For GaInN2 (Cm), the strain along [010] under uniaxial stress is sought that gives a volume per atom of 13.766 Å³ to within 0.006 Å³. Each setting is evaluated with SevenNet-l3i5 in SevenNet. Calculations are available only at -1.5, -1, -0.5 and 0 %, so the question can be answered only for these settings.

The search begins at 0 %, where the result is 13.847 Å³. Given that stretching a crystal usually gives it more volume, and that the present value is too high, the setting -1 % follows. Its result is 13.786 Å³. Drawing a straight line through the two most recent results puts the target near -1.33 %. The closest setting that can be used, -1.5 %, yields 13.755 Å³. The target 13.766 Å³ falls between the results for -1.5 % and -1 %, which are adjacent settings. Both miss the tolerance. Closest: -1.5 %, at 13.755 Å³. A straight line between the two results crosses the target near -1.32 %.